The question is simple to state: what biaxial strain in the (0001) plane gives MoN (WC type) a mean nearest-neighbour distance of 2.167 Å, to within 0.001 Å? Calculations with LDA in SIESTA 5.4.2 provide the answer. I can only run the calculation at the following settings: 0, +0.8, +1.6 and +2.4 %.

The first run, at 0 %, gives 2.158 Å. My result is too low at this point. Since stretching a crystal usually moves its atoms apart, the next setting should be +1.6 %. It gives 2.169 Å.

I now know the target lies between the results at 0 % and +1.6 %. Trying +0.8 %, between those two, I get 2.163 Å. The search ends without a match. +0.8 % and +1.6 % are neighbouring settings whose results bracket 2.167 Å, yet both miss the tolerance. I report +1.6 % as the closest, at 2.169 Å, and a linear interpolation puts the target near +1.33 %.